Biaxial strain in the (001) plane as a control on the band gap of ZnSn3O4 (Pmm2)

I sought the biaxial strain in the (001) plane at which the band gap of ZnSn3O4 (Pmm2) comes to 0.647 eV with a tolerance of 0.030 eV, running PBE+D3(BJ) calculations in Quantum ESPRESSO at several settings. The available data are limited to the settings 0, +1, +2 and +3 %.

At 0 %, the starting point, the result is 0.573 eV. I began at one end of the range of settings, and the result there was too low. All remaining candidates lie on the opposite side, so the second run uses +1 %. It gives 0.716 eV. The search ends without a setting that satisfies the tolerance. I find the target of 0.647 eV enclosed by the results of the neighbouring settings 0 % and +1 %, yet both miss it by too much. The closest result is 0.716 eV, for +1 %. Interpolating linearly between the two, I estimate that the target would be reached at about +0.5 %.